In search of the right share of Te replaced by S: the density of MoTe2 (P6_3/mmc)

At which share of Te replaced by S does the density of MoTe2 (P6_3/mmc) reach 6.6 g/cm³, within 0.1 g/cm³? Calculations with rVV10 in the unnamed code are used to answer this question. Within this study, a crystal can be computed at 0, 37.5, 62.5, 87.5 and 100 % only.

At 0 %, the starting point, the calculation returns 7.3 g/cm³. With the extreme setting of the first run giving too high a result, every remaining candidate lay on a single side of it. Of these, 37.5 % was tried next, and the calculation returned 6.6 g/cm³. This meets the target within the tolerance, and two runs were needed in all.